Using PBEsol in VASP, we searched for the biaxial strain in the (001) plane at which the volume per atom of TiO2 (P2_1/c) equalled 9.477 Å³ within 0.020 Å³. Calculations were limited to the settings -1.6, -0.8, 0, +0.8 and +1.6 %.

The first run, at 0 %, gave 9.559 Å³.
The result so far was too high. Since stretching a crystal usually gives it more volume, the next run used -0.8 %, which gave 9.467 Å³.
The search was finished after two runs: at -0.8 %, the value came to 9.467 Å³.